At what biaxial strain in the (0001) plane does the density of Mg2AsI (R3m) come to 3.286 g/cm³, within 0.010 g/cm³? This is settled by calculations with LDA in SIESTA 5.4.2. Calculations are available only at -3, -1.5, 0, +1.5 and +3 %.

The search starts at 0 %, which gives 3.415 g/cm³.

The value so far is too high. Since stretching a crystal usually lowers its density, the next setting is +3 %, which gives 3.280 g/cm³.

The result meets the target of 3.286 g/cm³ within the tolerance, so the search stops here.